Solving for biaxial strain in the (001) plane at a prescribed strain normal to the plane of MgZnO2 (Cm)

Question: at which biaxial strain in the (001) plane does the strain normal to the plane of MgZnO2 (Cm) reach -0.81 %, within 0.20 %? Answered by calculations with PBEsol in VASP. Restriction: the setting is limited to -1.6, -0.8, +0.8 and +1.6 %.

First result, at +1.6 %, is -1.80 %. It is known that a crystal that is stretched in a plane usually gets thinner across it. With the value too low, the search moves to -0.8 %, which gives 0.88 %. Estimate (straight line, last two runs): +0.71 %. Available setting closest to it: +0.8 %, with -0.89 %. The target is -0.81 %, and this result is within the tolerance. Total: three runs.

All runs described above are listed below in the order in which they were made.

| strain (%) | normal strain (%) |
|---|---|
| 1.6 | -1.80 |
| -0.8 | 0.88 |
| 0.8 | -0.89 |